On the strain along [110] under uniaxial stress required for a given band gap of Ba2ZrTiO6 (P4/mmm)

Calculations with PBEsol, performed in GPAW, are used to determine the strain along [110] under uniaxial stress at which Ba2ZrTiO6 (P4/mmm) attains a band gap of 2.154 eV, to within 0.007 eV. The set of settings at which calculations were possible is limited to 0, +1, +2 and +3 %.

The first calculation, at 0 %, gives 2.247 eV. A value that is too high at an extreme setting leaves only one direction open. Accordingly, +2 % was examined next, and it gave 2.158 eV. Since this agrees with the target of 2.154 eV to within the tolerance, the search concludes after two runs.